The question is which of 10 crystals of space group I-4m2 comes within 0.01 of a Grüneisen parameter of 0.68. Calculations with PBEsol in Quantum ESPRESSO check one candidate at a time.

The table lists the shear modulus of every candidate, taken from earlier calculations.

```
candidate,shear modulus (GPa)
Al3SbAs2,35.20
Al2GaP3,48.11
Al2GaN3,113.58
AlGa2As3,41.80
B3PN2,253.94
Y2AsPO8,57.79
Al2GaAs3,40.67
Al3As2N,46.81
AlIn2As3,30.22
ZrHfSi2O8,105.41
```

Earlier results for crystals of space group I-4m2 show a trend: the shear moduli and Grüneisen parameters mostly rise together. This trend steers the choice of the next candidate. We start with Al2GaAs3. Its Grüneisen parameter comes out as 0.60. The result stays under the target. The next candidate, ZrHfSi2O8, has a higher shear modulus (105.41 GPa) and gives 0.74. The linear estimate from the last two results is a shear modulus of about 77.66 GPa. The nearest remaining candidate is Y2AsPO8, at 57.79 GPa, which gives 0.75. The result for Y2AsPO8 breaks the expected trend and moves away from the target, so more than the shear modulus counts. Since the value is too high, we choose AlGa2As3, whose shear modulus is lower at 41.80 GPa. Its result is 0.68. This crystal is the one the search looks for, and the search ends after four runs.